**Finding a crystal with a target volume per atom among crystals of space group I4/mcm**

Suppose we need a crystal with a volume per atom of 13.759 Å³, within 0.200 Å³, and we have 8 crystals of space group I4/mcm to choose from. The volume per atom is calculated with PET-OMat-S in UPET, one candidate at a time.

To guide the search, we use the mean atomic mass, which is already known for every candidate and is listed in the following table.

| candidate | mean atomic mass (u) |
|---|---|
| ScAlO3 | 23.99 |
| AgGaS2 | 60.43 |
| LiSi2 | 21.04 |
| V5SiB2 | 38.05 |
| MnSi2 | 37.04 |
| ScGaO3 | 32.54 |
| Al2Pt | 83.01 |
| ScInO3 | 41.55 |

For crystals of space group I4/mcm, earlier results suggest that a higher mean atomic mass usually goes together with a larger volume per atom. This gives us a useful hint about which candidate to try next.

A first calculation for ScGaO3 gives 10.663 Å³.

That falls short of the target, so we move to a higher mean atomic mass and calculate ScInO3 (41.55 u). The result is 13.074 Å³.

This is too low, so we next try a crystal with a higher mean atomic mass: AgGaS2, whose mean atomic mass is 60.43 u. It gives 20.617 Å³.

This is where the search finishes, and it finishes without finding the crystal we wanted. From what we have learned so far, and following the rule behind the search, its mean atomic mass ought to fall between 41.55 u and 60.43 u. None of the remaining candidates has a mean atomic mass in that interval, so no further runs are needed. For reference, the best result came from ScInO3, at 13.074 Å³.